**Finding a crystal with a given substitution energy among antimony-doped crystals**

Among 17 antimony-doped crystals, we look for a substitution energy of 2.08 eV with a tolerance of 0.08 eV. The substitution energy of each candidate is calculated with PET-OMAD-S in UPET 0.3.1, one at a time. From earlier calculations, the change in volume per atom of every candidate is already known:

```
candidate   crystal structure                      defect  change in volume (%)
PdSi                     Pnma  Sb-doped, cell of 32 atoms                 2.343
CdS               zinc blende  Sb-doped, cell of 32 atoms                 1.864
Sn3PbTe4                Pm-3m  Sb-doped, cell of 32 atoms                -0.729
AlMoGe                 P3_212  Sb-doped, cell of 27 atoms                 1.592
GaIn2As3                 P3m1  Sb-doped, cell of 36 atoms                 1.224
Si4Ge5Sn                  R3m  Sb-doped, cell of 30 atoms                 2.377
Ge                   P4_32_12  Sb-doped, cell of 24 atoms                 1.786
Si3GeSn                    Cm  Sb-doped, cell of 30 atoms                 0.184
IrSn2                fluorite  Sb-doped, cell of 24 atoms                 0.219
Co4SiGe3                   R3  Sb-doped, cell of 32 atoms                 2.689
Si5Ge6Sn                 Pmm2  Sb-doped, cell of 24 atoms                 2.170
Ni4Si3Ge                   R3  Sb-doped, cell of 32 atoms                 2.754
Si5Ge4Sn                 Imm2  Sb-doped, cell of 50 atoms                 1.084
Si4GeSn2C5                 Cm  Sb-doped, cell of 36 atoms                 2.535
Sc5Pb3               P6_3/mcm  Sb-doped, cell of 32 atoms                -0.601
CsBi2             cubic Laves  Sb-doped, cell of 24 atoms                -0.711
Si3Sn                   P-6m2  Sb-doped, cell of 32 atoms                 1.915
```

The choice is guided by earlier results for antimony-doped crystals. In these, the crystals with a larger change in volume per atom mostly also have a higher substitution energy.

We start with Sb-doped CsBi2, which gives 0.07 eV. Too low. Following the rule of thumb, we pick Sb-doped Si5Ge6Sn, with a larger change in volume per atom of 2.170 %. The result is 0.66 eV. To raise the result, we choose a larger change in volume per atom. The candidate Sb-doped Co4SiGe3 (2.689 %) gives 2.01 eV. This matches the target of 2.08 eV within the tolerance, so this crystal is the one we are looking for.